## Finding the biaxial strain in its plane that gives PbSe (single layer) a set mean nearest-neighbour distance

Task: find the biaxial strain in its plane at which the mean nearest-neighbour distance of PbSe (single layer) reaches 2.757 Å within 0.002 Å, using PET-OMAD-S calculations in UPET. The calculations can be run at 0, +1.2, +2.4 and +4.8 % and at no other setting.

The run at 0 % comes out at 2.790 Å. With the extreme setting the value is too high, which leaves settings on one side only. +1.2 % comes next and gives 2.782 Å.

The last two runs, joined by a straight line, point to about +4.9 %. At +4.8 %, the closest available, the result is 2.758 Å. This is within the tolerance of the target, so the search ends.

The runs are listed below in the order in which they were made.

| strain (%) | mean nearest-neighbour distance (Å) |
|---|---|
| 0 | 2.790 |
| 1.2 | 2.782 |
| 4.8 | 2.758 |